At what pressure is the lattice parameter c of ZrCo2Si2 (I4/mmm) 9.3918 Å, to within 0.0100 Å? We find out with PBEsol calculations in Quantum ESPRESSO. Runs are possible only at 0, 5, 10, 15 and 20 GPa.

A run at 5 GPa opens the search with 9.5127 Å.

Because pressure usually shortens the lattice parameters, a value that is too high calls for a step toward 10 GPa. That run yields 9.4488 Å.

A straight line through the last two runs reaches the target near 14.5 GPa. The nearest available setting is 15 GPa, which gives 9.3884 Å.

The result is close enough to the target of 9.3918 Å. The search stops here.